Which biaxial strain in the (001) plane gives the wanted minimum direct gap for AlAs (zinc blende)

Target: a minimum direct gap of 1.99 eV for AlAs (zinc blende), within 0.01 eV. The setting to vary is the biaxial strain in the (001) plane. All runs use PBEsol in Quantum ESPRESSO 7.5. Only -2.25, -1.5, -0.75 and 0 % can be used. Other settings are not available for runs.

First run: at 0 %, the value is 1.90 eV.

Run one sat at the edge of the available settings. It came out too low. The remaining candidates all lie on one side. Next is −0.75 %. Its value is 1.93 eV.

The last two runs suggest, on a straight line, a setting of about −2.25 %. The nearest available one is −2.25 %. At −2.25 %, the value is 1.99 eV.

This is within the tolerance. The search ends.